This search concerned the biaxial strain in the (0001) plane needed for WMoSe2S2 (P3m1) to reach a minimum direct gap of 1.165 eV, within 0.010 eV. The minimum direct gap was calculated with GFN1-xTB, using tblite 0.8.0. The calculations were restricted to the settings -0.75, 0, +0.75 and +1.5 %, and no other values were accessible.

Starting at 0 %, the first result was 1.240 eV.

The value was too high. Since one run alone did not show which way to go, a second run followed at +1.5 %, giving 1.090 eV.

A straight line through the last two runs reached the target at about +0.75 %. The nearest available setting was +0.75 %, which gave 1.162 eV.

The run at +0.75 % gave 1.162 eV, which met the target of 1.165 eV after three runs in all.